We looked for a crystal with a maximum zone-centre phonon frequency without LO shift of 261.68 cm⁻¹, within 7.00 cm⁻¹, among 11 crystals of space group P3m1. Each candidate was calculated in turn with PET-OMat-S+D3(BJ) in UPET.

Already known for all candidates was the mean atomic mass, as shown in the following table.

| candidate | mean atomic mass (u) |
|---|---|
| ScGaInN3 | 45 |
| TiPBr | 53 |
| ScInSe3 | 79 |
| V2Sn2SeS7 | 54 |
| Zn3CdSe2S2 | 66 |
| Ga5InAs6 | 76 |
| VSnS4 | 50 |
| GaIn2Sb2As | 103 |
| MgZn2Cd3S6 | 57 |
| BiSbSe2 | 122 |
| Ga3InTe4 | 104 |

The selection was guided by earlier results for crystals of space group P3m1, in which the maximum zone-centre phonon frequency without LO shift was mostly lower where the mean atomic mass was higher.

The first crystal calculated was V2Sn2SeS7. Its maximum zone-centre phonon frequency without LO shift came out at 387.00 cm⁻¹. Too high a value led to ScInSe3, whose mean atomic mass of 79 u was higher. The calculation gave 264.99 cm⁻¹. This crystal matched the target, and the search was complete after two runs.